Which of 11 films that contain zinc has an ionisation energy of 4.7 eV, within 0.1 eV? The ionisation energy is calculated with HSE06+D3(BJ) in VASP, one candidate at a time. Atomic positions and cells were first relaxed with PBEsol. Each candidate's band gap is already known from earlier calculations, as listed below.

| candidate | crystal structure | film | band gap (eV) |
|---|---|---|---|
| Zn2Si2Sb2AsP(11-20) | – | 8 Å, P at the surface | 0.934 |
| ZnSe(11-20) | wurtzite | 11.9 Å | 3.052 |
| CdZnS2(11-20) | P3m1 | 7.9 Å | 3.318 |
| ZnS(110) | zinc blende | 9.5 Å | 3.663 |
| Zn2Si2BiSb2As(11-20) | – | 8 Å, Bi at the surface | 0.581 |
| MgZn3SeS3(010) | Cm | 9.7 Å | 3.731 |
| Zn5S3O2(110) | – | 10 Å, O at the surface | 2.497 |
| Zn5Se2S3(110) | – | 10 Å, Se at the surface | 3.251 |
| KZnBi(100) | P4/nmm | 4.7 Å | 0.479 |
| MgZn2O3(10-10) | – | 10 Å, Zn at the surface | 1.059 |
| ZnCd4Se2S3(100) | Imm2 | 4.1 Å | 3.126 |

The choice is guided by earlier results for films that contain zinc: where the band gap is larger, the ionisation energy is mostly higher as well.

The search starts with CdZnS2(11-20), which gives 6.8 eV.

Too high. Next comes Zn2Si2Sb2AsP(11-20), with a smaller band gap of 0.934 eV. Result: 5.4 eV.

That is too high, so the next candidate has a smaller band gap: KZnBi(100), at 0.479 eV. It gives 3.0 eV.

The last two results, joined by a straight line, reach the target at a band gap of about 0.801 eV. Of those left, Zn2Si2BiSb2As(11-20) (0.581 eV) is closest. It gives 4.7 eV.

This crystal meets the target of 4.7 eV, and the search ends after four runs.